Problem: which of 9 crystals of space group R3m has an effective hole mass of 0.405 mₑ within 0.020 mₑ? The effective hole mass is calculated one candidate at a time with PBE in CP2K. The geometries were taken from a prior relaxation with PBEsol.

For each candidate, the band gap is available from earlier calculations. The values are these:

```
candidate    band gap (eV)
ZrTiGe2O6             2.45
Al2Ga3P5              1.57
GePbTeS               0.40
Zn3CdHgS5             0.76
Al4InSb2As3           0.46
Cd5SeS4               0.79
Zn4CdSeS4             1.45
Si6GeC7               1.77
Mg2Zn3SeS4            1.82
```

Among crystals of space group R3m, a larger band gap has in earlier results mostly gone with a larger effective hole mass. The choice of candidates follows this rule. Starting with Zn4CdSeS4, the calculated effective hole mass is 0.343 mₑ. The value is below the target, which calls for a larger band gap. Al2Ga3P5, at 1.57 eV, gives 0.264 mₑ. Contrary to the guide, Al2Ga3P5 moves the result away from the target. The band gap is therefore not the only factor, and the search goes on. Since the value lies below the target, Mg2Zn3SeS4 is chosen for its larger band gap of 1.82 eV. It yields 0.410 mₑ. This is the crystal sought. The search is complete after three runs.